Target minimum direct gap 2.250 eV, tolerance 0.100 eV, among 13 crystals that contain silicon. Calculations one candidate at a time, PBE in VASP.

Known volume per atom per candidate, taken from previous calculations:

\begin{tabular}{lrr}
\hline
candidate & structure & volume per atom (Å³) \\
\hline
Hf2SiSnO8 & Cmm2 & 11.42 \\
Si2Ge3Sn & Pmn2\_1 & 24.38 \\
HfSiO4 & I4\_1/a & 9.87 \\
TiSiO4 & Pmn2\_1 & 9.35 \\
ZnSiN2 & R-3m & 8.81 \\
SiGeSn2O8 & Immm & 10.68 \\
Hf5SiN8 & R-3m & 12.53 \\
Ca2TiSiO6 & P4/mmm & 10.54 \\
Si5Ge6Sn & Pm & 23.09 \\
SnSiO4 & Pmn2\_1 & 10.23 \\
HfSiGe4N8 & C2/m & 10.57 \\
SiPbO3 & cubic perovskite & 10.52 \\
SiGe2Sn3N8 & Pm & 14.20 \\
\hline
\end{tabular}

For crystals that contain silicon, volume per atom and minimum direct gap have mostly moved in opposite directions in earlier results: a larger volume per atom, a smaller minimum direct gap. Candidates are picked accordingly.

1. First run on SiPbO3: 3.278 eV.
2. The result is too high. The next candidate is SiGe2Sn3N8, with a larger volume per atom of 14.20 Å³. It gives 0.845 eV.
3. Linear estimate from the last two results: volume per atom about 12.07 Å³. Closest remaining candidate Hf5SiN8 (12.53 Å³) gives 1.283 eV.
4. Being below the target, this result points to a crystal with a smaller volume per atom. Ca2TiSiO6, whose volume per atom is 10.54 Å³, gives 2.282 eV.

The target was 2.250 eV, and this crystal meets it. Search stopped after four runs.